To find which of 10 crystals of space group P-43m has a formation energy of -0.30 eV/atom within 0.04 eV/atom, calculations with r2SCAN+D3(BJ)-ATM in the unnamed plane-wave code were carried out candidate by candidate. Known values of mean atomic mass for the candidates are given in the table.

```
candidate,mean atomic mass (u)
Hg4Te3Se,158.02
Hg4TeSe3,145.86
In4SbAs3,100.73
In4SbP3,84.25
In4Bi3Sb,151.00
TaCu3S4,62.48
In4SbN3,77.88
Zn3BeS4,41.67
Zn3CdS4,54.60
VCu3S4,46.23
```

For crystals of space group P-43m, earlier results indicate that the formation energy is mostly higher where the mean atomic mass is higher. This was taken into account when the candidates were chosen.

For Zn3BeS4, the first candidate, the calculation gave -1.08 eV/atom. A crystal with a higher mean atomic mass was needed after this low value, and Hg4TeSe3, at 145.86 u, was calculated, giving -0.22 eV/atom. A crystal with a lower mean atomic mass was needed after this high value, and In4SbAs3, at 100.73 u, was calculated, giving -0.31 eV/atom. This crystal is thus the one that was looked for, and no further candidates were calculated.